The question addressed here is which biaxial strain in the (0001) plane yields a density of 12.906 g/cm³ for WMo2 (CdI2 type), within 0.030 g/cm³. It is answered by PBEsol calculations in VASP. Runs are possible at 0, +1.2, +2.4 and +3.6 % only, and no other settings were considered.

The first calculation, at 0 %, gives 13.429 g/cm³.

It is known that stretching a crystal usually lowers its density. With the value so far too high, +2.4 % was therefore calculated next, giving 13.081 g/cm³.

A linear estimate from the last two runs places the target at about +3.6 %. The calculation is therefore performed at +3.6 %, the closest available setting, and yields 12.898 g/cm³.

This result meets the target within the tolerance. The search was accordingly concluded, three runs having been made in all.